### ZnS (wurtzite): finding the strain along [0001] under uniaxial stress that gives the wanted minimum direct gap

The task is to find the strain along [0001] under uniaxial stress that brings the minimum direct gap of ZnS (wurtzite) to 2.16 eV, within 0.01 eV. Calculations with PBEsol in Quantum ESPRESSO answer it. At present the workflow accepts just the settings -1, -0.5, 0, +0.5 and +1 %.

We start at -0.5 % and get 2.19 eV. Since the value is too high and one point gives no direction, we make a second run at +0.5 %. It yields 2.13 eV. Drawing a straight line through the last two results, we expect the target at about 0.00 %. The closest setting we can use is 0 %, which gives 2.16 eV. This is within the tolerance, so the search ends.